The task is to find the strain along [100] under uniaxial stress at which Li2Al2SiGe3O12 (P1) has a uniaxial stress of 2.5 GPa, to within 0.3 GPa. The answer is sought through PET-OMat-S calculations in UPET. Results can be obtained at -1.6, -0.8, +0.8 and +1.6 % and at no other setting.

Starting at -1.6 %, one obtains -2.6 GPa. The search has so far produced a value that is too low. Because more stretching needs more tensile stress, it proceeds to -0.8 %, where the result is -1.3 GPa. From the last two runs, a linear estimate puts the target at about +1.54 %. At +1.6 %, the nearest setting to this, the result is 2.6 GPa. The result meets the target within the tolerance, and the search stops here, after three runs.